The aim is to find the pressure at which the mean nearest-neighbour distance of Ru2SnPbO6 (P4/mmm) reaches 2.0831 Å, to within 0.0010 Å. This is answered with LDA calculations in VASP 6.6.1. Runs may be carried out at 0, 2, 4 and 8 GPa, and at no other settings.

Starting at 0 GPa yields 2.0958 Å.

The value so far is too high. Since pressure usually brings the atoms closer together, the next setting lies on the side this indicates, and 4 GPa gives 2.0838 Å. The search therefore stops at 4 GPa, where the value of 2.0838 Å meets the target of 2.0831 Å. In all, two runs were needed.